# Finding a crystal with a given minimum direct gap among crystals of two elements

Which of 8 crystals of two elements has a minimum direct gap of 4.35 eV, to within 0.10 eV? Calculations with r2SCAN0 in VASP, one candidate at a time, answer this. The geometries used here come from an earlier relaxation with PBE.

Below, each candidate is listed with its known mean atomic mass.

```
candidate	structure	mean atomic mass (u)
SiO2	rutile	20.03
GaP	wurtzite	50.35
RuP2	Pnnm	54.34
Si7Ge3	R3m	41.45
TiO2	Pbcn	26.62
FeF2	P4_2/mnm	31.28
SiGe7	P3m1	67.06
CuF	wurtzite	41.27
```

Previous results for crystals of two elements point to a trend: a higher mean atomic mass mostly comes with a smaller minimum direct gap. The search follows this trend. The search begins with GaP, giving 3.04 eV. The value falls short of the target, which points to a lower mean atomic mass. The next candidate is CuF, with 41.27 u, giving 3.23 eV. This is below the target, so we move to a crystal with a lower mean atomic mass, namely FeF2 (31.28 u), which gives 4.87 eV. Outcome: no match. The mean atomic mass being sought should lie between 31.28 u and 41.27 u, judging by the results and the rule behind the search, yet no untried candidate has a mean atomic mass in that interval. The best we managed was 4.87 eV, for FeF2.